**Adjustment of biaxial strain in the (001) plane to meet a band gap specification for SiGeSn2O8 (P2/m)**

To find the biaxial strain in the (001) plane that brings the band gap of SiGeSn2O8 (P2/m) to 0.92 eV (within 0.01 eV), a series of PBE calculations was run in VASP. Only the following settings can be checked: 0, +0.75, +1.5 and +2.25 %.

Starting at 0 % yields 1.16 eV.

The first run used the setting at one end of the range, and its value came out too high. Only settings on one side remain, so +0.75 % is next. It gives 1.08 eV.

The next setting comes from a straight line through the last two runs, which hits the target at roughly +2.25 %. Nearest available is +2.25 %, with 0.92 eV.

The result meets the target (0.92 eV) within tolerance. Search complete.